**Tuning the uniaxial stress of Ge2Sb2Se5 (P-3m1) by strain along [1-100] under uniaxial stress**

For Ge2Sb2Se5 (P-3m1), the uniaxial stress should reach -0.34 GPa, give or take 0.06 GPa. The setting varied is the strain along [1-100] under uniaxial stress, and each run uses rev-vdW-DF2 in VASP 6.6.1. Runs are available only at the following settings: -1, -0.5, +0.5 and +1 %.

At +1 %, the starting point, the result is 0.61 GPa. At this point the value is too high. We know that more stretching needs more tensile stress. Following that, the next choice is -0.5 %, and the result is -0.32 GPa. This is close enough to -0.34 GPa, so no further runs are needed.